At which share of Lu replaced by Sc does Lu2AlGaO6 (R3) reach a lattice parameter c of 13.529 Å, within 0.008 Å? This is determined by calculations with SevenNet-0 in SevenNet 0.13.0. No runs are provided outside the set 0, 25, 50, 75 and 100 %.

A first calculation at 25 % gives 13.618 Å. The value is above the target, and the direction of change is not yet known. A second run at 50 % gives 13.684 Å. The value moved away from the target, so the search turns to 0 %. It gives 13.533 Å. The result matches 13.529 Å within the tolerance. The search ends after three runs.